Finding the strain along [110] under uniaxial stress that gives YPdBi (half-Heusler) a target volume per atom

At which strain along [110] under uniaxial stress does the volume per atom of YPdBi (half-Heusler) come to 25.45 Å³, within 0.02 Å³? We answer this with calculations using PBE in VASP 6.6.1. Runs are possible only at 0, +1, +2 and +3 %, and the search therefore stays within this set.

Starting at 0 %, we find 25.41 Å³.
The current value is too low. Since stretching a crystal usually gives it more volume, the search moves to +1 %, which gives 25.51 Å³.
The search ends without a match. Settings 0 % and +1 % sit next to each other and their results enclose 25.45 Å³, yet both miss the tolerance. The nearer one is 0 % at 25.41 Å³. Interpolating linearly between them gives roughly +0.4 %.